A crystal with the wanted maximum gap near the Fermi level among point defects in crystals that contain silicon

The question was which of these 11 point defects in crystals that contain silicon has a maximum gap near the Fermi level of 3.57 eV, give or take 0.10 eV. I ran the candidates one by one with LDA in GPAW.

Here is the change in volume per atom of each candidate from earlier calculations.

\begin{tabular}{lrrr}
\hline
candidate & crystal structure & defect & change in volume (\%) \\
\hline
Si4SnC5 & Cm & B-doped, cell of 30 atoms & 1.292 \\
Si7Ge & P-43m & Ga-doped, cell of 32 atoms & 0.096 \\
SiC & R-3m & P-doped, cell of 28 atoms & -1.142 \\
Si3Ge & C2/m & 12.5\% P & -1.069 \\
Si5Ge3 & P-43m & Ga-doped, cell of 32 atoms & 0.377 \\
Si3Ge3N8 & R3 & Al-doped, cell of 28 atoms & 0.139 \\
Mg2SiSnN4 & I-4 & Ge-doped, cell of 32 atoms & 1.271 \\
Na2SiO3 & Cmc2\_1 & Cl-doped, cell of 36 atoms & 6.803 \\
Si4Ge5Sn & I-4 & 8.33\% B & -2.833 \\
SiO2 & P4\_2/mnm & Pd-doped, cell of 24 atoms & 3.844 \\
Si3N4 & I-43d & C-doped, cell of 28 atoms & 1.165 \\
\hline
\end{tabular}

Among point defects in crystals that contain silicon, a larger change in volume per atom mostly goes with a larger maximum gap near the Fermi level. That guides the choice here.

First up was B-doped Si4SnC5. The result was 1.03 eV.

The value was too low, so the next candidate needed a larger change in volume per atom. Cl-doped Na2SiO3 has 6.803 %. Its result was 3.56 eV.

This one fits, so I stopped here.